The Debye temperature of crystals of space group P4/mmm and the search for a wanted value

The question here is which of 15 crystals of space group P4/mmm has a Debye temperature of 244.61 K, within 20.00 K. The Debye temperature is calculated with PBEsol in VASP 6.6.1, for one candidate at a time. Each candidate's mean atomic mass is known beforehand, as the following table shows.

```
candidate   mean atomic mass (u)
Sc2SN                       34.0
Y2InCu                      89.0
Sr2SiGeO6                   37.2
SrLi4Se2I2                  58.6
Ta2Cu                      141.8
TiGaN2                      36.4
HfTiAsC                     78.3
SrHfAl2O6                   41.6
CoNiSi4                     38.3
MnAl2                       36.3
ZrHfGe2                    103.7
K2TaNbO6                    44.8
CaSnSe2                     79.2
TiRu6W                     104.8
Cd3BN3                      55.7
```

Earlier results for crystals of space group P4/mmm show that those with a higher mean atomic mass mostly have a lower Debye temperature. This guides the choice among the candidates.

1. The search starts with K2TaNbO6, and the result is 651.97 K.
2. As the last result is too high, we move to ZrHfGe2, whose mean atomic mass is higher at 103.7 u, and obtain 297.65 K.
3. On a linear estimate from the last two results, the target corresponds to a mean atomic mass of roughly 112.5 u. The closest remaining candidate is TiRu6W, at 104.8 u, which yields 471.71 K.
4. That TiRu6W moves the result away from the target runs against the rule of thumb and indicates that more than the mean atomic mass is involved. The search continues from here. Since the result exceeds the target, we turn to a higher mean atomic mass and take Ta2Cu, with 141.8 u, which gives 255.47 K.

This meets the target 244.61 K within the tolerance, and the search among the crystals concludes after four runs.